At which strain along [001] under uniaxial stress does the mean nearest-neighbour distance of ZnIn2O4 (spinel) come to 2.0753 Å, within 0.0007 Å? Runs with WC in SIESTA 5.4.2 were made to find out. No runs were possible between or beyond the listed settings, which were -2.4, -1.2, 0, +1.2 and +2.4 %.

At +2.4 %, the first run gave 2.0801 Å. The next setting, +1.2 %, was chosen on the side indicated by the fact that stretching a crystal usually moves its atoms apart, as the value so far was too high. It gave 2.0776 Å.

A linear estimate from the last two runs put the target at about +0.1 %. The run was made at 0 %, the nearest available, and gave 2.0756 Å. This was within the tolerance, and the search ended after three runs.